## Finding the share of I replaced by Cl that gives CsSnI3 (cubic perovskite) a target formation energy

The question here is at which share of I replaced by Cl the formation energy of CsSnI3 (cubic perovskite) reaches −1.348 eV/atom, within 0.020 eV/atom. We answer it with r2SCAN calculations in GPAW 26.7.0. Runs can be done at 0, 33.3, 66.7 and 100 %, but not at any setting in between or beyond.

We start at 66.7 % and get −1.467 eV/atom. The value is below the target, but one run alone cannot tell us which way to move. A second run at 33.3 % gives −1.334 eV/atom. This lies within the tolerance, and we stop here after two runs.